**Tuning the ionisation energy of GaAlP2 (P3m1) by thickness of a film with (11-20) faces**

We seek the thickness of a film with (11-20) faces at which GaAlP2 (P3m1) has an ionisation energy of 6.016 eV, to within 0.010 eV. The ionisation energy is calculated with rSCAN using GPAW. Structural relaxation was carried out separately, with r2SCAN, prior to these calculations. Consider only 3.8, 5.8, 7.7 and 9.6 Å, since runs at any other setting are not possible here.

The run at 9.6 Å returns 5.943 eV. The first value is too low, and it was obtained at an end of the range. Only one direction is left. Setting 5.8 Å gives 6.043 eV.

We next take 7.7 Å, between 5.8 Å and 9.6 Å, whose results enclose the target. It gives 6.019 eV. The result is within the tolerance of the target value, so no further run is needed. The search took three runs.